A search over strain along [0001] under uniaxial stress for a chosen volume per atom of ZnSe (wurtzite)

This search concerned the strain along [0001] under uniaxial stress needed for ZnSe (wurtzite) to reach a volume per atom of 22.500 Å³, within 0.009 Å³. The volume per atom was calculated with PET-OMAD-S, using UPET 0.3.1. Only the settings -0.5, 0, +0.5 and +1 % were available for the runs.

The first value obtained, at 0 %, was 22.375 Å³. Because stretching a crystal usually gives it more volume, and the value obtained so far was too low, the appropriate next setting was +1 %. It gave 22.497 Å³. The search was therefore finished, having reached 22.500 Å³ within the tolerance.